Which of 10 crystals of space group P-3m1 has a band gap of 1.6 eV, within 0.2 eV? You calculate the band gap for one candidate at a time with G0W0@PBE in VASP 6.6.1. All calculations use geometries relaxed beforehand with r2SCAN. For each candidate you already know the mean atomic mass, as listed here.

| candidate | mean atomic mass (u) |
|---|---|
| AlInCu2O4 | 42 |
| ZrHf2O6 | 60 |
| BaMg2Bi2 | 121 |
| AlGaCu2O4 | 36 |
| YScAl2O6 | 28 |
| MgBe2N2 | 14 |
| La2O3 | 65 |
| Rb2PtC2 | 78 |
| CaCd2As2 | 83 |
| YIn5N6 | 62 |

Past results for crystals of space group P-3m1 guide the search. In these crystals a higher mean atomic mass mostly means a smaller band gap.

You start with AlGaCu2O4, which gives 2.5 eV.

Too high, so you choose ZrHf2O6, whose mean atomic mass is higher at 60 u. The calculation gives 5.1 eV.

The result for ZrHf2O6 moves away from the target, against the rule of thumb, so the mean atomic mass is not all that counts. The search continues. To bring the value down, you take CaCd2As2, with a higher mean atomic mass (83 u), and obtain 0.7 eV.

A straight line through the two latest results reaches the target at a mean atomic mass of about 78 u. The best match left is Rb2PtC2 (78 u), and it yields 1.6 eV.

The value is close enough to 1.6 eV, so this crystal is the answer.